**The biaxial strain in the (11-20) plane needed for a set volume per atom of Mg2Ni (P6_222)**

Search over biaxial strain in the (11-20) plane for Mg2Ni (P6_222), target volume per atom 17.33 Å³ within 0.02 Å³, using MACE-MPA-0 in MACE. The settings are limited to -1, -0.5, 0, +0.5 and +1 %.

At −0.5 % the result is 17.21 Å³. Because stretching a crystal usually gives it more volume and the current value is too low, 0 % is tried next. It gives 17.32 Å³. 0 % meets the target: 17.32 Å³, against 17.33 Å³, after two runs.